# Searching among crystals that contain palladium for a crystal with a prescribed density

Which of 13 crystals that contain palladium has a density of 11.623 g/cm³, to within 0.400 g/cm³? To answer this, the density is calculated candidate by candidate with HSE06, using the unnamed plane-wave code.

Already available for every candidate is the mean atomic mass, listed in the following table.

```
candidate          mean atomic mass (u)
Cu2Pd (I4/mmm)                     77.8
NiCuPd2Sn4 (C2/m)                 101.2
NiPd3Si8 (Pm-3m)                   50.2
NiCuPd4Sn2 (Pmmm)                  98.2
AuPd2Sn (P4/mmm)                  132.1
In4AuPd (P4/mmm)                  127.1
V2Pd (P4/nmm)                      69.4
PdRhO2 (R-3m)                      60.3
NiPd2Sn (Heusler)                  97.6
Ta3Pd (Pm-3n)                     162.3
Pd3Rh5W (Imm2)                    113.1
Ta2Pd5Ir5 (P2/m)                  154.6
Pd3PtSi8 (Pm-3m)                   61.6
```

Earlier results for crystals that contain palladium show that those with a higher mean atomic mass mostly also have a higher density, and this guides the choice of the next candidate.

1. As the first candidate we take NiCuPd2Sn4. Its density comes out at 8.880 g/cm³.
2. Because the last result is too low, we move to AuPd2Sn, whose mean atomic mass of 132.1 u is higher. The calculation yields 12.992 g/cm³.
3. From the last two results on a straight line, the target lies at about 121.8 u in mean atomic mass. The run on In4AuPd (127.1 u) gives 9.284 g/cm³.

The search ends here without a match. Judging from the results so far and the rule that guided the selection, the sought crystal should have a mean atomic mass between 127.1 u and 132.1 u, yet none of the untried candidates falls within that interval. The closest result was that of AuPd2Sn, with 12.992 g/cm³.